Search for a given band gap among crystals of space group I-42m

For 9 crystals of space group I-42m, the band gap is calculated successively with r2SCAN in VASP until one is found with a value of 2.9 eV, within 0.1 eV. The candidates and their known values of the mean atomic mass are presented in the following table.

```
candidate,mean atomic mass (u)
Mg2AlCuS4,33
Rb3NbO8,40
Li2GaInS4,41
CdCu2I4,107
Na2SrSnS4,48
KLaSn2O6,51
MnCu2GeTe4,96
Zn2GaAgSe4,78
ZrTi3O8,30
```

In crystals of space group I-42m, a higher mean atomic mass has usually been associated with a smaller band gap. This observation, limited to crystals of space group I-42m, guides the order in which candidates are examined.

Starting with Zn2GaAgSe4, the calculated band gap amounts to 1.3 eV.

The value lies below the target. The next candidate is therefore Mg2AlCuS4, with a lower mean atomic mass of 33 u, and its calculation yields 2.6 eV.

Since the value falls short of the target, the search turns to a crystal with a lower mean atomic mass, namely ZrTi3O8 (30 u). The result is 2.9 eV.

With 2.9 eV, ZrTi3O8 satisfies the target of 2.9 eV, after three runs.